Adjustment of thickness of a film with (11-20) faces toward a set mean nearest-neighbour distance for AlBN2 (P3m1)

The mean nearest-neighbour distance of AlBN2 (P3m1) was to be brought to 1.5976 Å, within 0.0020 Å, by choosing the thickness of a film with (11-20) faces. Each run used PET-OMAD-S in UPET. Runs were possible only at 5.7, 7.1, 8.6 and 10 Å.

Run 1 was made at 7.1 Å and gave 1.5920 Å. One run below the target left the direction open, so the next was made at 5.7 Å. It gave 1.5449 Å. The direction was wrong, so the search turned to 10 Å, which gave 1.5983 Å. With 1.5983 Å at 10 Å, the target of 1.5976 Å was reached after three runs.